**Pressure and the volume per atom of TiSi2 (Fddd)**

At which pressure does the volume per atom of TiSi2 (Fddd) come to 13.54 Å³, within 0.04 Å³? The question is addressed by calculations with PET-OMat-S, carried out in UPET. Calculations are available only at 0, 2.5, 5 and 7.5 GPa, so the question can be answered only for these settings.

Starting at 7.5 GPa, the calculation returns 13.44 Å³. It is known that pressure lowers the volume per atom. With the current value too low, the search therefore continues at 5 GPa, where the result is 13.65 Å³. The target 13.54 Å³ falls between the results for 5 GPa and 7.5 GPa, which are adjacent settings. Both miss the tolerance. Closest: 7.5 GPa, at 13.44 Å³. A straight line between the two results crosses the target near 6.3 GPa.